Which of 11 crystals with the Heusler structure has a minimum optical phonon frequency of 110.46 cm⁻¹, within 3.00 cm⁻¹? We calculate the minimum optical phonon frequency for one candidate at a time, with SevenNet-0 in SevenNet.

Earlier calculations give the volume per atom of each candidate. The table lists them.

| candidate | volume per atom (Å³) |
|---|---|
| KTl2Bi | 34.1 |
| MnFe2Ge | 11.6 |
| MnNi2Ge | 12.2 |
| MnAu2Sn | 19.1 |
| RbTl2Bi | 35.4 |
| MnCo2Ge | 11.8 |
| BeAgPt2 | 14.8 |
| Co2ReSi | 11.7 |
| Ti2MnOs | 14.1 |
| NaTl2Bi | 31.6 |
| LiSc2Rh | 17.8 |

We draw on earlier results for crystals with the Heusler structure. In these, a larger volume per atom mostly means a lower minimum optical phonon frequency. That steers the choice.

First we calculate MnAu2Sn. We get 63.12 cm⁻¹. Too low. MnFe2Ge has a smaller volume per atom, 11.6 Å³. Its result is 161.45 cm⁻¹. A straight line through the two latest results points to a volume per atom near 15.5 Å³. The remaining candidate closest to this is BeAgPt2 (14.8 Å³). The calculation yields 76.71 cm⁻¹. A straight line through the last two results puts the target at a volume per atom of about 13.5 Å³. Ti2MnOs comes nearest among those left, with 14.1 Å³. It gives 102.60 cm⁻¹. This is too low. So we pick a crystal with a smaller volume per atom: MnNi2Ge, with 12.2 Å³. It gives 110.72 cm⁻¹. This is within the tolerance of the target, and the search stops after five runs.